For IrWO4 (Cmmm), the biaxial strain in the (100) plane is varied until the mean nearest-neighbour distance comes to 1.972 Å within 0.001 Å. Method: r2SCAN, program: VASP 6.6.1. No settings other than -1, -0.5, 0, +0.5 and +1 % can be run.

At +0.5 %, 1.974 Å is obtained. Because stretching a crystal usually moves its atoms apart, and the value obtained so far is too high, the search was moved to 0 %. This run gave 1.972 Å. This falls within the tolerance, so no further settings were tried.